# Finding the strain along [100] under uniaxial stress at which SiGeO4 (Cmmm) reaches a given minimum direct gap

In this exercise we look for the strain along [100] under uniaxial stress at which SiGeO4 (Cmmm) has a minimum direct gap of 5.52 eV, within 0.01 eV. The calculations are done with PBE0 in PySCF 2.15.1. The crystal structures used here had been relaxed beforehand with another method, r2SCAN. We are restricted to the settings 0, +1, +2 and +3 %, and no other runs can be performed.

At 0 %, the starting point, the result is 5.68 eV.

The first run sat at the very edge of the available settings, and its value came out too high. That leaves only one direction in which to move, so the next run uses +2 %. The result is 5.57 eV.

A straight line through the last two runs reaches the target at about +2.9 %. The nearest available setting is +3 %, and it gives 5.52 eV.

The result is within the tolerance of the target, so we stop here, having made three runs.